### Screening crystals of space group P3m1 that contain arsenic for a target Young's modulus

One at a time, candidates from 11 crystals of space group P3m1 that contain arsenic are calculated with PBEsol in GPAW, until one shows a Young's modulus of 88.0 GPa within 2.0 GPa.

The candidates and their mean nearest-neighbour distance, as found in earlier calculations, are as follows.

```
candidate    mean nearest-neighbour distance (Å)
Al3Ga3SbAs5                                 2.47
Ga5BAs6                                     2.36
In2AsP                                      2.57
In3AsP2                                     2.55
AlIn2As3                                    2.54
Ag2PbAsI                                    2.72
AlTlAsP                                     2.45
Ga2SbAs                                     2.52
Al6AsP5                                     2.38
In3SbAsP                                    2.63
Al2InAs3                                    2.48
```

For crystals of space group P3m1 that contain arsenic, earlier results suggest that the Young's modulus is mostly lower where the mean nearest-neighbour distance is larger. The choice of candidates follows this trend.

The search starts with Al3Ga3SbAs5, whose Young's modulus comes out as 93.7 GPa. That is too high, so a crystal with a larger mean nearest-neighbour distance comes next: Al2InAs3, whose mean nearest-neighbour distance is 2.48 Å. It gives 88.0 GPa. Since the value is within the tolerance, this crystal is the answer, and no further crystals need to be checked.